The question was what pressure brings the band gap of KLaSn2O6 (P4/mmm) to 1.310 eV, give or take 0.030 eV. I searched for the answer with PBE in CP2K 2026.2. I can't choose the setting freely. The runs can be done at 0, 2.5, 5, 7.5 and 10 GPa and at no other values.

I began with 7.5 GPa, which gave 1.483 eV. That is too high, and from one run I couldn't tell which way to go, so I tried 5 GPa next. It gave 1.312 eV. This meets the target of 1.310 eV within the tolerance, and I ended the search after two runs.